The task here is to find the biaxial strain in the (001) plane at which the band gap of GeO2 (rutile) comes to 0.81 eV, within 0.02 eV. We answer it by calculation with PBEsol in SIESTA 5.4.2. We are restricted to the settings -1.5, 0, +1.5 and +3 %, since these are the only ones for which calculations can be run.

Starting at 0 %, we find 0.93 eV. That lies above the target, but from one point we cannot yet tell the direction. A second run at +1.5 % gives 0.82 eV. That is within the tolerance, and the search stops here.